The aim is to find the strain along [010] under uniaxial stress at which the transverse strain of ScNbFe2Mo2 (Imm2) reaches 0.308 %, within 0.030 %. Calculations with PW91 in VASP answer this. The available runs cover the settings -1, -0.5, +0.5 and +1 %. No other setting can be run.

The first run, at +1 %, gives -0.277 %.
The value obtained so far was too low. It is known that a crystal that is stretched in one direction usually shrinks across it. The next run therefore used -0.5 %, on the side this points to. It gave 0.147 %.
The last two runs suggest, by a linear estimate, a setting of about -1.07 %. The closest available one is -1 %. It gives 0.298 %.
The result meets the target of 0.308 % within the tolerance. No further run is needed, and the search ends after three runs.